At which pressure does the lattice parameter c of Al2SeS (P-6m2) reach 15.17 Å, within 0.04 Å? We answer this with PBE+D3(BJ) calculations in GPAW. The available settings are 0, 1, 2 and 4 GPa, and no others can be used for a run.

The starting run at 0 GPa comes out at 15.97 Å.

So far the result is too high. We know that pressure usually shortens the lattice parameters, and this tells us which side to move to. The next setting is 2 GPa, and it gives 15.46 Å.

Fitting a straight line through the last two results gives about 3.1 GPa. The next run is at 4 GPa, as close as we can get, and it gives 15.18 Å.

This is close enough to 15.17 Å, so the search is complete after three runs.